The aim of this experiment is to find the share of Si replaced by Ge at which SiC (zinc blende) has a bulk modulus of 178 GPa, with a tolerance of 2 GPa. The runs use PET-OMAD-S in UPET. Within this protocol, a run can be made at each of 0, 25, 50, 75 and 100 %, and at no setting outside this list.

At 50 %, the starting point, the calculation gives 195 GPa. A second run at 100 % is needed, as the value is too high and one point alone cannot show which way to go. It yields 178 GPa. This value satisfies the tolerance, so the protocol stops at this point.